We have 10 crystals that contain gallium and want one whose band gap is 1.7 eV, give or take 0.1 eV. The band gap is calculated with Quantum ESPRESSO at the RPBE level, one crystal at a time. Note for beginners: the structures were not relaxed with the same method. That step was done beforehand with PBEsol.

For every candidate we already know the mean atomic mass, as shown in the following table.

```
candidate   structure  mean atomic mass (u)
AlGaSbAs          R3m                  73.3
YGa3N4          P-43m                  44.3
Ga4SiPb           R3m                  85.7
Ga3InAs2N2         Pm                  62.7
LiGaS2           R-3m                  35.2
NbGaC2         P6_3mc                  46.7
GaInN2           P3m1                  53.1
Ga3AlN4         P-4m2                  36.5
AlGa3O6            R3                  33.2
AlGaAsN          P3m1                  46.4
```

For crystals that contain gallium, earlier results suggest that the band gap is mostly smaller where the mean atomic mass is higher. This is our guide in choosing the next candidate.

We begin with Ga4SiPb, which gives a band gap of 0.0 eV. The result is below the target, so the next candidate should have a lower mean atomic mass. We choose GaInN2, with 53.1 u, and get 0.4 eV. Too low. Following the rule of thumb, we move to a lower mean atomic mass and try LiGaS2 (35.2 u), which gives 1.4 eV. Since the value is too low, we look for a lower mean atomic mass. AlGa3O6 has 33.2 u, and its result is 3.5 eV. It is worth pausing to see why we stop here. The guiding rule, together with what we have calculated, tells us that mean atomic mass ought to lie between 33.2 u and 35.2 u. When we check the remaining candidates, none of them does. The best result we obtained was for LiGaS2, at 1.4 eV, after four runs in all.